The question here is which of 10 crystals of space group F-43m reaches a band gap of 1.559 eV, give or take 0.200 eV. We calculated the band gap one candidate at a time, using TPSS in VASP 6.6.1. All crystal structures come from an earlier relaxation with PBE. For every candidate the mean atomic mass is already known, and we list it here.

| candidate | mean atomic mass (u) |
|---|---|
| BaSrHfTiO6 | 54.7 |
| Ga8Sb7As | 92.8 |
| TiSiO4 | 23.3 |
| ZrSiO4 | 30.6 |
| HfSiO4 | 45.1 |
| Ga8AsP7 | 53.1 |
| BaTiSnPbO6 | 60.7 |
| CsRbSnBr6 | 90.7 |
| ZrHfW4 | 167.5 |
| SnSiO4 | 35.1 |

Earlier results for crystals of space group F-43m show that those with a higher mean atomic mass mostly have a smaller band gap. We used this to guide which candidate to try.

For BaTiSnPbO6, our first candidate, we get a band gap of 2.887 eV.

Since this is too high, the next candidate should have a higher mean atomic mass. We chose CsRbSnBr6 (90.7 u) and got 1.583 eV.

Since this is within the tolerance of the target, we can stop here.